### GaCuSe2 (I-42d): biaxial strain in the (110) plane required for a given in-plane stress

For GaCuSe2 (I-42d), the biaxial strain in the (110) plane giving an in-plane stress of 0.928 GPa, to within 0.200 GPa, was sought through a series of calculations with PBEsol in GPAW 26.7.0. Calculations could be carried out only at -1.6, -0.8, +0.8 and +1.6 %.

The search began at +1.6 %, where the calculation gave 2.006 GPa.
It was known that more stretching needs more tensile stress. As the value was too high, -0.8 % was chosen next, and it gave -1.046 GPa.
From the last two runs, a linear estimate placed the target at roughly +0.75 %. The nearest setting available was +0.8 %, which gave 1.018 GPa.
This lay within the tolerance, and no further settings were tried.